Our goal was a density of 4.90 g/cm³, within 0.08 g/cm³, for SiGe (zinc blende). The question was which share of Si replaced by Sn gave this, and we found out by calculation with r2SCAN in VASP. We could only run calculations at 0, 25, 50, 75 and 100 %, so we limited the search to these settings.

Our first run was at 75 %. It gave 5.24 g/cm³. We were above the target and did not yet know the direction, so we tested 100 %. The result was 5.52 g/cm³.

Using a linear estimate from the last two runs, we expected the target at about 45 %. The run at 50 %, the nearest available setting, gave 4.88 g/cm³. Since this was close enough to the target of 4.90 g/cm³, no further runs were needed.